# Finding the strain along [001] under uniaxial stress that gives Zr2Hf3C5 (C2/m) a target uniaxial stress

The task is to find the strain along [001] under uniaxial stress at which Zr2Hf3C5 (C2/m) has a uniaxial stress of −3.2 GPa, to within 0.6 GPa. The uniaxial stress is calculated with PBE in VASP 6.6.1. We are restricted to runs at -1.6, -0.8, +0.8 and +1.6 %.

We start at −1.6 %. The result is −6.3 GPa.

It is known that more stretching needs more tensile stress. Since the value so far is too low, this points the search toward −0.8 %, and that setting gives −3.2 GPa.

The search is therefore complete after two runs, with the result within the tolerance.